Identification of a crystal with a prescribed maximum atomic spin moment among crystals of three elements

To identify which of 14 crystals of three elements reaches a maximum atomic spin moment of 4.4 μB within 0.2 μB, the maximum atomic spin moment is calculated candidate by candidate with PBE+U as implemented in VASP.

For each candidate, the volume per atom obtained in earlier calculations is given in the table below.

| candidate | structure | volume per atom (Å³) |
|---|---|---|
| Ba5Eu4Mg4 | I4/m | 46.6 |
| BaFeF5 | P2_12_12_1 | 15.5 |
| V3NO7 | R3m | 12.8 |
| LiCoF4 | P2_1/c | 11.1 |
| EuRu2Ge | P6_3/mmc | 18.4 |
| Gd2Ga2Ge5 | C2/m | 21.0 |
| V2InO5 | Pmmn | 12.9 |
| CoIr2O6 | C2/c | 13.6 |
| Ca2Fe3O5 | C2/m | 12.4 |
| Nb2Ni3O8 | C2/c | 11.3 |
| Eu2Zn3Ir | P6_3/mmc | 20.8 |
| EuAl3In | Imma | 22.3 |
| Gd2Co2Pb | P4/mbm | 21.4 |
| V2Tl4O7 | P-3m1 | 19.6 |

The choice of candidates was guided by earlier results for crystals of three elements, according to which those with a larger volume per atom mostly show a larger maximum atomic spin moment. Calculation of LiCoF4 as the first candidate yields 3.2 μB. The result lies below the target. Accordingly, BaFeF5, whose volume per atom of 15.5 Å³ is larger, is calculated next and gives 4.4 μB. The target of 4.4 μB is reached within the tolerance, and the search was completed after two runs with this crystal.